This part of the report searches for the pressure that gives NaAgHgO2 (I4mm) a lattice parameter c of 13.40 Å, within 0.03 Å, based on calculations with PBEsol in VASP. Only the settings 0, 2.5, 5 and 7.5 GPa were available for the runs.

At 0 GPa, the first calculation gives 13.45 Å.

Physics gives a clear hint here: pressure usually shortens the lattice parameters. With the value too high, the next setting to try was 2.5 GPa, and it produced 13.32 Å.

Neither 0 GPa nor 2.5 GPa meets the tolerance, although the target of 13.40 Å lies between their results and the two settings are neighbours. The closest result is 13.45 Å, from 0 GPa. Drawing a straight line between both results gives about 1.0 GPa for the target.